# A search of crystals that contain rubidium for a specified band gap

Among 10 crystals that contain rubidium, one is sought whose band gap equals 3.7 eV within 0.3 eV. The candidates are calculated one after the other with HSE06@PBE in GPAW 26.7.0. The geometries used here come from a relaxation carried out beforehand with PBE. For each candidate, the already known mean atomic mass is listed below.

\begin{tabular}{lr}
\hline
candidate & mean atomic mass (u) \\
\hline
RbAlO2 (Pna2\_1) & 36 \\
Rb2PdBiAs (Amm2) & 112 \\
RbGaF4 (I-4m2) & 39 \\
CsRbMg2F6 (P-6m2) & 38 \\
RbAuBr3 (C2/m) & 104 \\
RbAlGeO4 (P6\_3) & 36 \\
RbLiTa2O6 (R3m) & 55 \\
RbAu3O2 (P-3m1) & 118 \\
RbLuSe2 (R-3m) & 105 \\
Rb2GeF6 (Fm-3m) & 40 \\
\hline
\end{tabular}

Among crystals that contain rubidium, the band gap has in earlier results mostly fallen as the mean atomic mass rises, and the search is guided accordingly.

The search begins with RbGaF4. Its band gap is calculated to be 7.6 eV. As the value exceeds the target, the next candidate should have a higher mean atomic mass. This is RbAuBr3, at 104 u, which gives 1.3 eV. As the value falls short of the target, the next candidate should have a lower mean atomic mass. This is RbLiTa2O6, at 55 u, which gives 4.5 eV. Since the required mean atomic mass should lie between 55 u and 104 u, as the results and the guiding rule indicate, and since no untried candidate has a mean atomic mass in that interval, the search closes without a result. The closest value found was RbLiTa2O6's, 4.5 eV.